This search looks for the pressure that gives ZnCu2SnO4 (P4mm) a change in volume per atom of -5.49 %, within 0.30 %. Each run is a calculation with r2SCAN+D3(BJ) in VASP. The calculations could be run only at 1, 2, 3 and 4 GPa.

The search begins at 4 GPa, which gives -8.85 %. The first result, from an end of the range, was too low. All remaining settings lie on one side of it. The next choice is 2 GPa. That run returns -5.37 %.

This result is close enough to the target of -5.49 %. The search is over after two runs. Interpolation between the runs suggests that 2.07 GPa would give exactly -5.49 %.